## Search over biaxial strain in the (001) plane for the target minimum direct gap of SiGe5N8 (Pm)

For SiGe5N8 (Pm), we vary the biaxial strain in the (001) plane and calculate the minimum direct gap with r2SCAN in VASP until it meets 3.14 eV, within 0.02 eV. The available runs cover -3, -1.5, 0, +1.5 and +3 % and no other settings.

The search begins at 0 %, with a result of 3.02 eV.

The first result falls short of the target, but one point does not fix the direction. A run at -1.5 % gives 3.14 eV.

This value falls within the tolerance, and the search concludes.